### Determination of the strain along [001] under uniaxial stress giving a set band gap for BaCu2O2 (I4_1/amd)

Task: find the strain along [001] under uniaxial stress at which BaCu2O2 (I4_1/amd) has a band gap of 1.430 eV (tolerance 0.020 eV). Method: AM05, in VASP. Before these calculations, the structures had been relaxed with HSE06. Given: calculations can be carried out at 0, +1, +2 and +3 % and at no intermediate or further setting.

First run, at 0 %: 1.394 eV.
Since the first run already sat at an end of the range and came out too low, every remaining candidate lies on one side of it. Next: +2 %. Result: 1.567 eV.
The target lies between the results at 0 % and +2 %, so +1 %, between them, is next. It gives 1.480 eV.
The target 1.430 eV falls between the results for 0 % and +1 %, which are adjacent settings. Both miss the tolerance. Closest: 0 %, at 1.394 eV. A straight line between the two results crosses the target near +0.4 %.